Using PBEsol in VASP, we look for the biaxial strain in the (001) plane that gives Si2Ge3SnN8 (Pm) a volume per atom of 12.607 Å³, within 0.020 Å³. Only a discrete set of settings can be examined here, namely 0, +1, +2 and +3 %.

We begin at +1 % and obtain 12.452 Å³. It helps here to recall that stretching a crystal usually gives it more volume. The value obtained so far is too low, so the next run uses +3 %, on the side this indicates, and yields 12.744 Å³. A straight line through the last two runs reaches the target at about +2.1 %. The nearest setting available is +2 %, which gives 12.599 Å³. The target of 12.607 Å³ is thus met within the tolerance, and the search ends.